## Searching among crystals of space group P4/mmm for a given mean nearest-neighbour distance

The task is to find, among 12 crystals of space group P4/mmm, one whose mean nearest-neighbour distance is 2.444 Å within 0.050 Å. Candidates are calculated one by one with PBE+D3, using CP2K 2026.2. For every candidate the mean atomic mass is known in advance. The values are given below.

| candidate | mean atomic mass (u) |
|---|---|
| MgCdO2 | 42.18 |
| Cs2BaPbCl6 | 82.30 |
| Cs2BaPbBr6 | 108.98 |
| NaLaSbI | 102.64 |
| BaPbSO2 | 81.72 |
| Na5PH2 | 18.49 |
| K4HBr3 | 49.64 |
| Cs2BaPbI6 | 137.18 |
| CaMgO2 | 24.10 |
| Cs3HI2 | 108.92 |
| GaAlAs2 | 61.64 |
| Li5PH2 | 8.46 |

Within crystals of space group P4/mmm, earlier results show the mean nearest-neighbour distance mostly rising as the mean atomic mass does, so that a higher mean atomic mass points to a larger mean nearest-neighbour distance. This guides the selection.

The first candidate is Cs2BaPbCl6, whose mean nearest-neighbour distance comes out at 3.128 Å. Above the target as it is, this result calls for a crystal with a lower mean atomic mass. The choice falls on Na5PH2, with 18.49 u, which gives 2.429 Å. Since this falls within the tolerance, the search is complete and this crystal is the answer.